The task is to find, among 10 crystals of two elements, a crystal with a transverse speed of sound of 2.4 km/s, to within 0.1 km/s. Each candidate is calculated separately with SevenNet-l3i5 in SevenNet.

For each candidate the volume per atom is already known from previous calculations, as shown below.

\begin{tabular}{lrr}
\hline
candidate & structure & volume per atom (Å³) \\
\hline
CoSn & CsCl type & 15.7 \\
Ti3Ru5 & Im-3m & 14.6 \\
Cu3Pt & Cu3Au type & 12.9 \\
Fe2Ni & I4/mmm & 11.6 \\
CoF2 & P4\_2/mnm & 12.1 \\
TaW & Cmmm & 17.1 \\
Fe4N & Pm-3m & 10.1 \\
Cd3Sb2 & Pn-3m & 32.8 \\
FeCo7 & P-6m2 & 10.8 \\
MnNi & CsCl type & 12.4 \\
\hline
\end{tabular}

Earlier results for crystals of two elements show that those with a larger volume per atom mostly have a lower transverse speed of sound. This guides the choice of the next candidate.

First we calculate Fe2Ni: the transverse speed of sound is 2.8 km/s.

The value is too high. CoSn, with a larger volume per atom of 15.7 Å³, comes next and gives 1.6 km/s.

Drawing a straight line through the last two results gives a volume per atom of about 13.0 Å³ for the target. Next, then, is Cu3Pt (12.9 Å³), with 2.2 km/s.

The last two results, joined by a straight line, point to a volume per atom near 12.0 Å³. Running CoF2, whose volume per atom of 12.1 Å³ is the nearest among those left, gives 2.4 km/s.

The calculation for CoF2 gives 2.4 km/s, which meets the target. In total the search needed four runs.